Calculations with PBEsol in FLEUR MaX-R8.1 were performed for one candidate at a time, to identify which of 11 crystals with the Heusler structure that contain cobalt has a Fermi velocity of 2.779 ×10⁵ m/s within 0.200 ×10⁵ m/s. All crystal structures were relaxed beforehand with r2SCAN.

The mean atomic mass of each candidate, known beforehand, is listed below.

```
candidate,mean atomic mass (u)
CrCo2Ge,60.6
Co2ReGe,94.2
GaFeCo2,60.9
CoCu2Sn,76.2
AlGaCo2,53.6
CoAu2Sn,142.9
InFeCo2,72.1
FeCo2Pb,95.2
ZnFeCo2,59.8
AlFeCo2,50.2
MnCo2Ge,61.4
```

The choice of candidates relied on earlier results for crystals with the Heusler structure that contain cobalt, in which the Fermi velocity is mostly lower where the mean atomic mass is higher. For CrCo2Ge, the first candidate, the calculated Fermi velocity is 1.917 ×10⁵ m/s. To raise the result, a candidate with a lower mean atomic mass was selected: AlFeCo2, with 50.2 u. It gives 6.064 ×10⁵ m/s. Connecting the last two results by a straight line gives a mean atomic mass of about 58.4 u for the target. The next candidate, ZnFeCo2 (59.8 u), gives 2.577 ×10⁵ m/s. Since the value falls short of the target, AlGaCo2 was taken next because of its lower mean atomic mass of 53.6 u. The result is 2.805 ×10⁵ m/s. This crystal meets the criterion, and the search stops here.